Which of 11 crystals that contain aluminium has a band gap of 2.125 eV, within 0.100 eV? I calculate the band gap with PBE in FLEUR MaX-R8.1, one candidate at a time. For the structures themselves I relied on a prior relaxation with PBEsol.

The mean atomic mass of each candidate is already known and listed below.

```
candidate,structure,mean atomic mass (u)
YScAl2N4,P1,30.5
Al2NiCu,P2/m,44.1
YScAl2N4,Pmm2,30.5
ScAl3N4,P3m1,22.7
Sr5AlHg4,P4/mmm,126.7
BaLaAlO4,I4mm,52.5
Al2InN3,Cc,35.1
Cr3AlB4,Pmmm,28.3
Al4NiCu2Ir,Pmm2,60.7
Al2GaInSe6,P-3m1,71.2
Y3AlN4,P-43m,43.7
```

To pick candidates, I rely on what earlier results show for crystals that contain aluminium: those with a higher mean atomic mass mostly have a smaller band gap. My first calculation is for Al2GaInSe6, which gives 0.000 eV. This is too low, so I take a crystal with a lower mean atomic mass next: ScAl3N4, whose mean atomic mass is 22.7 u. It gives 3.062 eV. By a straight line through the two latest results, the target should lie at a mean atomic mass near 37.5 u. The remaining crystal closest to this is Al2InN3 (35.1 u). Its result is 2.088 eV. This is the crystal I was after, which ends the search.